**Determination of the share of Ni replaced by Co at which NiPt4 (I4/m) attains a target volume per atom**

It was to be determined at which share of Ni replaced by Co the volume per atom of NiPt4 (I4/m) comes to 14.660 Å³ within 0.006 Å³. Calculations were performed with VASP 6.6.1 at the r2SCAN level. For this search, computations are limited to the settings 0, 33.3, 66.7 and 100 %.

Initially, 0 % was used, and 14.574 Å³ was obtained. A value below the target was obtained in the first run, which used a setting at one end of the range. The search is therefore continued on the one remaining side, with 66.7 %. The result is 14.661 Å³. The tolerance is met, and the search is concluded with two runs in total.